At which strain along [0001] under uniaxial stress does the mean nearest-neighbour distance of NiPt (WC type) reach 2.5985 Å, within 0.0030 Å? To answer this, calculations with LDA in VASP are run at several settings. Runs can be made at 0, +1.2, +2.4 and +3.6 %, but not at values in between or beyond these.

At 0 %, the initial run gives a value of 2.5828 Å. The result up to this point is too low. It is known that stretching a crystal usually moves its atoms apart, so the setting has to be shifted accordingly, and with +2.4 % the calculation gives 2.6166 Å. Drawing a straight line through the two latest results, we expect the target near +1.1 %. We therefore run at +1.2 %, the closest setting available, and obtain 2.5995 Å. This lies within the tolerance of the target, so the search ends here.